Aim: among 12 crystals that contain barium, find one with a degree of spin polarisation near the Fermi level of 75 %, within 3 %. Candidates are calculated one by one with LDA in VASP.

Earlier calculations give the following mean nearest-neighbour distance for the candidates.

```
candidate	mean nearest-neighbour distance (Å)
BaVO3 (cubic perovskite)	2.093
BaMgVO4 (I4mm)	2.010
BaYFeCuO5 (P4mm)	2.039
BaFeO3 (cubic perovskite)	2.093
BaLaFe2O6 (Fm-3m)	2.066
BaVCdO4 (I4mm)	2.054
BaCaVO4 (I4mm)	2.080
Ba2TaFeO6 (P4/mmm)	2.121
Ba2TaRuO6 (P4/mmm)	2.138
Ba2NbRuO6 (P4/mmm)	2.133
Ba2TiMnO6 (P4/mmm)	2.093
BaMnO3 (cubic perovskite)	2.089
```

The choice of candidate relies on earlier results for crystals that contain barium, in which a larger mean nearest-neighbour distance mostly came with a lower degree of spin polarisation near the Fermi level. Run 1: BaFeO3. Result 29 %. A smaller mean nearest-neighbour distance should raise the result. Candidate BaYFeCuO5 (2.039 Å) gives 26 %. Against the rule of thumb, BaYFeCuO5 lands further from the target. The mean nearest-neighbour distance alone does not decide the result. Being below the target, this result points to a crystal with a smaller mean nearest-neighbour distance. BaMgVO4, whose mean nearest-neighbour distance is 2.010 Å, gives 74 %. That matches the target within tolerance. The search ends with this crystal.